Finding the biaxial strain in its plane that gives ZrTeSe (single layer) a chosen film height

Let me now determine at which biaxial strain in its plane the film height of ZrTeSe (single layer) equals 3.319 Å to within 0.010 Å. I calculate it with PBE, running GPAW 26.7.0. My calculations are limited to the following settings: -3, -1.5, 0, +1.5 and +3 %.

At 0 % I obtain 3.369 Å. So far the result is too high, but one point alone does not show the direction. At −3 % I obtain 3.492 Å. A linear estimate based on the last two runs points to about +1.2 %. At +1.5 %, the nearest available setting, the result is 3.314 Å. At +1.5 %, with 3.314 Å, the target of 3.319 Å is met after three runs.